Target: a minimum direct gap of 0.527 eV for ScB7N8 (Cm), with a tolerance of 0.006 eV. The setting to vary is the strain along [010] under uniaxial stress, and the calculations use GFN1-xTB in tblite. We can only run the calculations at 0, +1, +2 and +3 %.

At 0 %, the first result is 0.484 eV. The value from the first run, made at the extreme setting, is too low. With only one direction left, we take +2 % next. The result is 0.570 eV. Following a straight line through the two latest results, the target should lie near +1.0 %. The run at +1 %, the nearest setting, gives 0.528 eV. This is within the tolerance, so the search ends here.